Among 12 sheets that contain selenium, we look for one whose minimum direct gap equals 1.79 eV within 0.05 eV. The unnamed code calculates the minimum direct gap at the PBE+D3(BJ) level for one candidate at a time.

Earlier calculations supply the mean nearest-neighbour distance for every candidate. The table collects these values.

| candidate | form | mean nearest-neighbour distance (Å) |
|---|---|---|
| Sb2Se3 | 2 layers | 2.6721 |
| GaInSeS | single layer | 2.5079 |
| In2SeS | 4 layers | 2.5976 |
| GaIn3Se4 | 2 layers | 2.5871 |
| AgBiP2Se6 | single layer | 2.3357 |
| GaIn2Se3 | single layer | 2.5297 |
| Nb2SeS3Br4 | single layer | 2.4299 |
| ZrHf2Se4S2 | single layer | 2.6007 |
| W2SeS3 | 3 layers | 2.4276 |
| Bi2TeSe2 | 3 layers | 2.9458 |
| MgSbSe3 | 2 layers | 2.5607 |
| GaSe | single layer | 2.4612 |

Earlier results for sheets that contain selenium show that a larger mean nearest-neighbour distance mostly goes with a smaller minimum direct gap. This guides the choice of the next candidate.

1. The search begins with GaInSeS. Its minimum direct gap comes out at 1.96 eV.
2. That is too high, so the next candidate has a larger mean nearest-neighbour distance: MgSbSe3, at 2.5607 Å. It gives 1.10 eV.
3. From the last two results, a linear estimate gives a mean nearest-neighbour distance of about 2.5183 Å. The closest candidate left is GaIn2Se3 (2.5297 Å), which gives 1.82 eV.

This crystal fits the target of 1.79 eV, and the search stops here.